# Screening crystals that contain calcium for a target minimum direct gap

This memo reports a search among 13 crystals that contain calcium for one with a minimum direct gap of 6.40 eV, to within 0.40 eV. Candidates are calculated one after another with HSE06 using PySCF 2.15.1. All geometries come from an earlier relaxation with PBEsol.

Known values of mean atomic mass for all candidates are given in the following table.

\begin{tabular}{lr}
\hline
candidate & mean atomic mass (u) \\
\hline
Ca2Sc2As2C (P-6m2) & 47 \\
RbCaAs (P4/nmm) & 67 \\
CaF2 (fluorite) & 26 \\
SrCaO2 (P-6m2) & 40 \\
CaLiF3 (cubic perovskite) & 21 \\
Ca4Te3Se (Pm-3m) & 78 \\
CaO (rock salt) & 28 \\
CaSe (rock salt) & 60 \\
RbCaSb (P4/nmm) & 82 \\
CaCl2 (fluorite) & 37 \\
Ca3SnSe (Pm-3m) & 64 \\
SrCaO2 (P4/mmm) & 40 \\
CaTe (rock salt) & 84 \\
\hline
\end{tabular}

As earlier results for crystals that contain calcium show, a higher mean atomic mass usually means a smaller minimum direct gap. Candidates are chosen with this in mind.

1. A first calculation for Ca2Sc2As2C returns 0.18 eV.
2. That is too low, so a crystal with a lower mean atomic mass is next: CaF2, with a mean atomic mass of 26 u. It gives 9.68 eV.
3. A straight line through the last two results puts the target at a mean atomic mass of about 33 u. Of the remaining candidates, CaCl2 comes nearest (37 u), and it gives 6.41 eV.

The crystal meets the requirement, so no further candidates are checked. Total: three runs.